The search looked for a change in volume per atom of 2.583 %, within 0.200 %, among 14 strontium-doped crystals. Each candidate was calculated in turn in GPAW 26.7.0 at the PBE level.

Earlier calculations had given the distance to the site's neighbours for each candidate, listed in the table below.

\begin{tabular}{lrrr}
\hline
candidate & crystal structure & defect & mean distance to neighbours (Å) \\
\hline
CaB6 & Pm-3m & Sr-doped, cell of 56 atoms & 3.0615 \\
BaSi2 & CdI2 type & Sr-doped, cell of 27 atoms & 3.2873 \\
NaLiC2 & C2 & Sr-doped, cell of 24 atoms & 3.0238 \\
Ca2ZnGe3H2 & Pm & Sr-doped, cell of 32 atoms & 2.5385 \\
NaYS2 & R-3m & Sr-doped, cell of 28 atoms & 2.9437 \\
YGa5Co & P4/mmm & Sr-doped, cell of 28 atoms & 3.0522 \\
BaNaPdH3 & P6\_3/mmc & Sr-doped, cell of 36 atoms & 2.5791 \\
BaNa2Si4 & Ima2 & Sr-doped, cell of 28 atoms & 3.5937 \\
CsRbCl2 & P4/mmm & Sr-doped, +2\% biaxial strain in the (001) plane, cell of 32 atoms & 3.2361 \\
LaCu5 & P6/mmm & Sr-doped, cell of 36 atoms & 3.2386 \\
LiZnSb & Pmmn & Sr-doped, +0.5\% biaxial strain in the (100) plane, cell of 24 atoms & 3.2212 \\
NaH & I4/mmm & Sr-doped, +1\% biaxial strain in the (001) plane, cell of 32 atoms & 2.4802 \\
KZnP & P6\_3/mmc & Sr-doped, −1\% biaxial strain in the (0001) plane, cell of 24 atoms & 3.3898 \\
CsKF2 & P4/mmm & Sr-doped, cell of 32 atoms & 2.4841 \\
\hline
\end{tabular}

For strontium-doped crystals, earlier results indicated that the change in volume per atom was mostly smaller where the distance to the site's neighbours was larger. This rule guided the search.

1. For the first candidate, Sr-doped BaNa2Si4, the result was -1.456 %.
2. To raise the value, Sr-doped BaNaPdH3 was calculated next, its distance to the site's neighbours being 2.5791 Å and thus smaller. The result was 1.812 %.
3. The value lay below the target, so Sr-doped NaH, with a smaller distance to the site's neighbours (2.4802 Å), followed. It gave 2.686 %.

The target was reached by Sr-doped NaH, at 2.686 %.